**Selecting from films with (11-20) faces that contain selenium by minimum direct gap**

Aim: among 10 films with (11-20) faces that contain selenium, find one with a minimum direct gap of 1.725 eV, within 0.040 eV. Candidates are calculated one by one with PBEsol in Quantum ESPRESSO 7.5. Mean nearest-neighbour distance of each candidate, from earlier calculations:

| candidate | crystal structure | film | mean nearest-neighbour distance (Å) |
|---|---|---|---|
| ZnCdSe2(11-20) | R3m | 4.1 Å | 2.421 |
| Cd2HgTe2Se(11-20) | P3m1 | 4.5 Å | 2.662 |
| Zn3Hg2SeS4(11-20) | R3m | 5.9 Å | 2.322 |
| Cd2TeSe(11-20) | R3m | 6.7 Å | 2.642 |
| SnPb2Te2Se(11-20) | P-3m1 | 8.9 Å | 2.905 |
| Zn2CdSe3(11-20) | P3m1 | 8.2 Å | 2.432 |
| GePb4Te4Se(11-20) | R3m | 6.6 Å | 2.839 |
| CdHgTeSe(11-20) | P3m1 | 6.7 Å | 2.645 |
| InAgSeS(11-20) | R3m | 7.7 Å | 2.493 |
| Cd2SeS(11-20) | R-3m | 3.9 Å | 2.512 |

The choice of candidate relies on earlier results for films with (11-20) faces that contain selenium, in which a larger mean nearest-neighbour distance mostly came with a smaller minimum direct gap.

First run on ZnCdSe2(11-20): 2.098 eV. A larger mean nearest-neighbour distance should lower the result. Candidate Cd2SeS(11-20) (2.512 Å) gives 0.948 eV. A linear estimate through the last two points gives a mean nearest-neighbour distance of about 2.451 Å. Candidate Zn2CdSe3(11-20) (2.432 Å) is nearest and gives 1.647 eV. End of search, three runs in total. By the results and the rule used to choose candidates, the mean nearest-neighbour distance sought lies between 2.421 Å and 2.432 Å. No untried candidate has a mean nearest-neighbour distance in this window. Closest: Zn2CdSe3(11-20), with 1.647 eV.